# Lattice parameter c of Sn (I4_1/amd) as a function of share of Sn replaced by Al

The question is which share of Sn replaced by Al brings the lattice parameter c of Sn (I4_1/amd) to 3.160 Å, within 0.002 Å. It is answered by MACE-MPA-0 calculations carried out with MACE. Runs are available at 0, 3.12, 6.25 and 12.5 % and at no intermediate or further settings.

The first run, at 6.25 %, gives 3.181 Å. The result is too high. A second run at 0 % is needed to see the direction of the change and gives 3.205 Å. From the last two runs, a linear estimate gives roughly 11.7 %. The next run is therefore at 12.5 %, the nearest possible setting, and gives 3.159 Å. This is within the tolerance, so the search ends after three runs.

The table below records each of the runs described above in the sequence in which they were carried out.

```
share replaced (%),c (Å)
6.25,3.181
0,3.205
12.5,3.159
```